Search among 14 crystals that contain magnesium for a mean nearest-neighbour distance of 1.4863 Å within 0.0300 Å, calculating one candidate at a time with r2SCAN in VASP.

Mean atomic mass is known for all candidates and listed here:

\begin{tabular}{lr}
\hline
candidate & mean atomic mass (u) \\
\hline
MgCd2Se2S (P2\_1) & 73.19 \\
Y2Mg3Ag5 (Amm2) & 79.01 \\
MgHgGePbAs4 (I-4) & 100.55 \\
MgCd2Te2Se (P3m1) & 97.22 \\
LaMgScO4 (P4/nmm) & 38.88 \\
YMg2PC (P4mm) & 36.10 \\
MgCd4O5 (R-3m) & 55.39 \\
Mg3Zn3Te5Se (P3m1) & 82.17 \\
MgCd3S4 (Pm-3m) & 61.22 \\
MgCuPCl (P4/mmm) & 38.57 \\
CaMgC2O6 (R-3) & 18.44 \\
Mg2Hg4Se3S3 (P3m1) & 98.67 \\
Mg3Al2S6 (R3) & 29.02 \\
MgZnSn2As4 (I-4) & 78.35 \\
\hline
\end{tabular}

For crystals that contain magnesium, earlier results link a higher mean atomic mass mostly to a larger mean nearest-neighbour distance, which guides the next choice.

Run 1 is MgHgGePbAs4, with mean nearest-neighbour distance at 2.5295 Å.

This is too high, so a crystal with a lower mean atomic mass is taken next: CaMgC2O6, whose mean atomic mass is 18.44 u. It gives 1.4778 Å.

This is the crystal sought, found after two runs.